### Screening of crystals of space group R3m for a target maximum zone-centre phonon frequency without LO shift

To identify a crystal with a maximum zone-centre phonon frequency without LO shift of 308.92 cm⁻¹ (tolerance 10.00 cm⁻¹) among 10 crystals of space group R3m, candidates were calculated sequentially with SevenNet-l3i5 in SevenNet 0.13.0. Values of volume per atom for each candidate, from earlier calculations, are listed below.

```
candidate	volume per atom (Å³)
Co2Ni2RuSi10	13.4
BaSrBrN	27.6
Ti4VCN4	9.6
MgScGa3CdO8	11.8
Co2NiRu2	12.4
Mg3GaInO6	12.2
In2AsP	28.0
NiCu2Ag3Sb2	17.3
TiVSiC	12.2
CoIrRu2Si8	14.5
```

In earlier results for crystals of space group R3m, volume per atom and maximum zone-centre phonon frequency without LO shift mostly change in opposite directions. Candidates are chosen accordingly.

MgScGa3CdO8 is calculated first and gives 671.47 cm⁻¹.

Too high. Moving to a larger volume per atom, the next run is BaSrBrN (volume per atom 27.6 Å³), with a result of 325.12 cm⁻¹.

Since the value is above the target, In2AsP is chosen next for its larger volume per atom of 28.0 Å³. It yields 313.73 cm⁻¹.

This meets the target of 308.92 cm⁻¹, so the search ends with this crystal after three runs.